The question is which biaxial strain in the (001) plane gives AmO2 (fluorite) a density of 11.649 g/cm³, within 0.020 g/cm³. It was answered by calculations with r2SCAN in VASP. Bear in mind that we can only look at 0, +0.75, +1.5 and +2.25 %, since those are the settings for which runs can be done here.

At 0 %, the starting point, the result is 11.778 g/cm³. The value so far is too high. Since stretching a crystal usually lowers its density, the next setting to try is +0.75 %, which gives 11.658 g/cm³. That meets the target within the tolerance, which ends the search after two runs.